The aim is to find, among 10 crystals that contain lithium, a crystal whose minimum direct gap equals 2.9 eV to within 0.1 eV. Candidates are evaluated successively by r2SCAN+D3(BJ)-ATM calculations with the unnamed plane-wave code. The following table gives the volume per atom of the candidates, taken from previous calculations.

```json
[
  {"candidate": "LiTaO3", "structure": "R3c", "volume per atom (Å³)": 10.426},
  {"candidate": "Li2TaNbO6", "structure": "R-3", "volume per atom (Å³)": 10.505},
  {"candidate": "LiBiTeO6", "structure": "Imma", "volume per atom (Å³)": 15.310},
  {"candidate": "LiTaTeO6", "structure": "Imma", "volume per atom (Å³)": 14.773},
  {"candidate": "Li2TiF6", "structure": "P4_2/mnm", "volume per atom (Å³)": 10.412},
  {"candidate": "LiAgO", "structure": "I4/mmm", "volume per atom (Å³)": 12.986},
  {"candidate": "Na3LiNb4O12", "structure": "C2", "volume per atom (Å³)": 13.326},
  {"candidate": "Li3AlGa2S6", "structure": "C2", "volume per atom (Å³)": 19.371},
  {"candidate": "Na5LiC6", "structure": "Imm2", "volume per atom (Å³)": 16.386},
  {"candidate": "Na2LiCuSe2", "structure": "P-6m2", "volume per atom (Å³)": 19.345}
]
```

Earlier results for crystals that contain lithium show that those with a larger volume per atom mostly have a smaller minimum direct gap. This tendency guides the choice of candidates.

1. We begin with Li2TiF6, for which the minimum direct gap comes out as 5.1 eV.
2. With the result too high, Na5LiC6 is selected for its larger volume per atom (16.386 Å³). Its calculated value is 3.8 eV.
3. This result is too high, so a crystal with a larger volume per atom is chosen next: Na2LiCuSe2, with a volume per atom of 19.345 Å³. It gives 0.8 eV.

The search ends without a crystal meeting the target of 2.9 eV. Given the computed values and the selection rule, a suitable crystal should have a volume per atom in the range 16.386 Å³ to 19.345 Å³, yet no untried candidate lies in that range. The nearest value, 3.8 eV, was obtained for Na5LiC6.